**Finding the thickness of a film with (110) faces that sets the mean nearest-neighbour distance of AlP (zinc blende)**

This search looks for the thickness of a film with (110) faces at which the mean nearest-neighbour distance of AlP (zinc blende) comes to 2.3235 Å, within 0.0008 Å. Each run uses MACE-MPA-0+D3(BJ) in MACE. Only the values 5.8, 7.7, 9.7 and 11.6 Å can be sampled in the calculations.

The first run, at 11.6 Å, gives 2.3301 Å. Run one used the outermost setting, and the value came out too high. The remaining settings are all on one side. The search moved to 9.7 Å. This run gave 2.3235 Å. This value is close enough to the target. The search is complete after two runs.